We seek, among 10 films with (001) faces, a crystal with an ionisation energy of 5.970 eV. A deviation of 0.100 eV is accepted. Each candidate is calculated separately with r2SCAN, using GPAW 26.7.0. Each candidate's band gap is available from earlier calculations. These values appear in the table that follows.

| candidate | crystal structure | film | band gap (eV) |
|---|---|---|---|
| MgH2(001) | rutile | 9.0 Å | 4.09 |
| AuTeI(001) | P2_1/c | 14.3 Å | 1.13 |
| NaBF4(001) | Cmcm | 10.3 Å | 8.78 |
| AlAs(001) | Pa-3 | 10.4 Å | 1.65 |
| KSbS2(001) | C2/c | 5.8 Å | 1.71 |
| CsBaI3(001) | Pnma | 10.1 Å | 4.16 |
| NaCl(001) | rock salt | 5.6 Å | 5.93 |
| GaAs(001) | Pa-3 | 10.4 Å | 0.93 |
| Al2Ge2O7(001) | C2/c | 9.1 Å | 4.22 |
| MgInBr3(001) | Pnma | 15.1 Å | 2.28 |

Earlier results suggest a rule that holds for films with (001) faces. Where the band gap is larger, the ionisation energy is mostly higher as well. We follow this rule in choosing candidates.

We begin with NaBF4(001). The result is 9.717 eV. The result lies above the target. We therefore turn to a crystal with a smaller band gap: MgInBr3(001), at 2.28 eV. Its value is 5.903 eV. The search is complete after two runs. This is the crystal sought.